# A target effective hole mass among crystals of three elements

Which of the 10 crystals of three elements has an effective hole mass of 0.56 mₑ, within 0.04 mₑ, is found by calculating candidates in turn with revTPSS in VASP. The crystal structures had been relaxed with r2SCAN+D3(BJ) beforehand.

The table gives the band gap of the candidates, taken from earlier calculations.

| candidate | band gap (eV) |
|---|---|
| MgSn3O4 (P4mm) | 1.0 |
| Zr2Se3S (Cm) | 0.5 |
| GaB5N6 (P-62m) | 4.0 |
| Li2TeO3 (Cmm2) | 2.7 |
| W4Se5S3 (P3m1) | 0.7 |
| MgSn3O4 (Pmm2) | 0.4 |
| Hg2TeO3 (Pma2) | 2.1 |
| Ag2TeO3 (Pma2) | 1.4 |
| Ga2TeSe (P6_3mc) | 0.7 |
| AlB5N6 (P-62m) | 4.0 |

In earlier results for crystals of three elements, the band gap and the effective hole mass mostly rise together: a larger band gap, a larger effective hole mass. This trend guides the search among the candidates.

The search begins with MgSn3O4 (P4mm), which gives 0.84 mₑ. Too high. Next is a crystal with a smaller band gap, namely MgSn3O4 (Pmm2) (0.4 eV), which gives 0.59 mₑ. The result is within the tolerance, so this is the crystal that was looked for.